# Screening crystals that contain aluminium for a given band gap

A band gap of 1.9 eV, within 0.2 eV, is sought among 9 crystals that contain aluminium. Candidates are calculated one after another with GLLB-SC in GPAW 26.7.0. The crystal structures had been relaxed with PBEsol before these calculations.

The table lists the candidates with their known mean atomic mass.

```
candidate	structure	mean atomic mass (u)
AlGaO3	R3c	29
Al4GaInSb6	P3m1	85
Al2AsP	R3m	40
Al3GaO6	R3	25
Al2GaInAs3P	Amm2	62
Al6SbAs2P3	C2	44
GaAlP2	Pmn2_1	40
AlBAs2	P3m1	47
SrAlGeH	P3m1	47
```

In crystals that contain aluminium, the mean atomic mass and the band gap mostly move in opposite directions, as earlier results show. Those with a higher mean atomic mass thus tend to have a smaller band gap. This guided the search.

The search starts with Al2AsP. The result is 2.4 eV. The result is too high. The next crystal, Al6SbAs2P3, has a higher mean atomic mass of 44 u. It yields 1.8 eV. This crystal is the one sought. The search needed two runs in total.